**Setting the share of Sn replaced by Ge to match a wanted band gap for SnO (P4/nmm)**

We want to find the share of Sn replaced by Ge at which SnO (P4/nmm) has a band gap of 0.931 eV, give or take 0.040 eV. The runs use rVV10 in the unnamed plane-wave code. You can choose from 0, 25, 50, 75 and 100 %. Other settings cannot be run.

Running at 25 % first, we obtain 0.633 eV.

Too low so far. A second run at 50 % will show which direction to take, and it gives 0.942 eV. Since the value is within the tolerance, the workflow stops at this point.